Tuning the mean nearest-neighbour distance of Sc2TiBiO6 (R32) through the pressure

Using PBE in Quantum ESPRESSO, we seek the pressure for which the mean nearest-neighbour distance of Sc2TiBiO6 (R32) comes to 2.0000 Å, allowing a tolerance of 0.0005 Å. Only the settings 0, 2, 4 and 6 GPa were available for the calculations, and any answer must be drawn from them.

Starting at 0 GPa, the calculation returns 2.0068 Å. The value so far was too high. Because pressure usually brings the atoms closer together, the next run used 4 GPa, which gave 2.0000 Å. The result falls within the tolerance, which ends the search after two runs.